Target for this search: an electron affinity of 3.44 eV, within 0.05 eV, among 12 films that contain tellurium. The candidates are calculated one by one with LDA in SIESTA. The structures used here are those obtained from a relaxation with r2SCAN.

From previous calculations, the following values of the band gap are known for the candidates.

```
candidate,crystal structure,film,band gap (eV)
TlAgTe(010),Pnma,4.8 Å,0.466
Sc2GeTe3Se(010),Imm2,8.7 Å,0.288
ZnCdTe2(11-20),P3m1,13.3 Å,1.451
Pb2TeSe(110),P4mm,6.3 Å,1.039
GeSnSb2Te5(010),Cm,6.2 Å,0.854
SnPb4TeS4(11-20),R3m,4.2 Å,1.303
Ge4SnTe4Se(11-20),R3m,4.2 Å,0.878
Pb4TeSeS2(100),C2/m,21.1 Å,0.623
MgZn2Cd2Te5(11-20),R3m,4.5 Å,2.462
Mg2Zn2CdTe5(010),Imm2,4.4 Å,2.308
MgTe(001),rock salt,9.0 Å,0.379
Pb2TeS(11-20),R-3m,8.9 Å,1.081
```

The choice is guided by a trend seen in earlier results for films that contain tellurium: where the band gap is larger, the electron affinity is mostly smaller.

The search began with Pb2TeSe(110). Its electron affinity came out as 3.76 eV.

The value lies above the target. The next calculation was for ZnCdTe2(11-20), which has a larger band gap (1.451 eV), and the result was 3.99 eV.

For ZnCdTe2(11-20), the result moved in the wrong direction. This shows that the band gap is not all that matters. The search continues with the remaining candidates. As the value is too high, the search moved to a larger band gap, choosing Mg2Zn2CdTe5(010) (2.308 eV). The calculation gave 3.47 eV.

The result matches the target of 3.44 eV, so this is the crystal that was looked for. The search took three runs.